# Identifying a crystal with the target substitution energy among antimony-doped crystals

Which of 11 antimony-doped crystals has a substitution energy of 5.73 eV within 0.20 eV? The substitution energy is calculated with HSE06 in the unnamed plane-wave code, one candidate at a time. Earlier calculations give the following values of change in volume per atom for the candidates.

| candidate | crystal structure | defect | change in volume (%) |
|---|---|---|---|
| Cu2GeSe3 | Imm2 | Sb-doped, cell of 30 atoms | 1.394 |
| Ti6SiGe2 | P-62m | Sb-doped, cell of 54 atoms | 1.175 |
| Ga2TeS2 | I4_1md | Sb-doped, cell of 40 atoms | −0.034 |
| Nb5Si3 | P6_3/mcm | Sb-doped, cell of 32 atoms | 1.672 |
| Zn2PN3 | Cmc2_1 | Sb-doped, cell of 36 atoms | 6.863 |
| CoPtO2 | R-3m | Sb-doped, cell of 28 atoms | 5.227 |
| Cu2GeS3 | Imm2 | Sb-doped, cell of 30 atoms | 2.587 |
| In8As5N3 | I-4m2 | Sb-doped, cell of 32 atoms | 1.598 |
| Hf5Si3 | P6_3/mcm | Sb-doped, cell of 32 atoms | 1.478 |
| CaP | P-62m | Sb-doped, cell of 72 atoms | 0.952 |
| GaN | wurtzite | Sb-doped, cell of 36 atoms | 2.898 |

Since earlier results for antimony-doped crystals show that a larger change in volume per atom mostly goes with a higher substitution energy, the choice follows this trend. Sb-doped Hf5Si3 comes first and gives 0.85 eV. The value falls short of the target, so Sb-doped Zn2PN3, with a larger change in volume per atom of 6.863 %, comes next and gives 5.82 eV. This is the crystal sought, and the search ends.